Thickness of a film with (100) faces needed for a target mean nearest-neighbour distance in VO2 (P4_2/mnm)

The thickness of a film with (100) faces giving VO2 (P4_2/mnm) a mean nearest-neighbour distance of 1.8436 Å (within 0.0020 Å) is sought. Each run uses PET-OMat-S in UPET. Runs are available only at 4.5, 6.8, 9.1 and 11.3 Å.

Run 1, at 6.8 Å: 1.8645 Å. High by more than the tolerance. Second point at 4.5 Å: 1.8422 Å. This is within the tolerance around the target of 1.8436 Å, so the search ends here after two runs.